## PbTe (rock salt): determination of the biaxial strain in the (001) plane required for a specified strain normal to the plane

This memo sets out a search for the biaxial strain in the (001) plane giving PbTe (rock salt) a strain normal to the plane of −0.23 % within 0.03 %, using PBEsol+SOC calculations in VASP. The settings that can be calculated are -3, -1.5, +1.5 and +3 %. Values in between cannot be run.

We began at −1.5 %, which gives 0.17 %. The result stands too high, and a crystal that is stretched in a plane usually gets thinner across it. On that basis +3 % is chosen next and gives −0.24 %. This meets the target of −0.23 % within tolerance. The search is complete after two runs.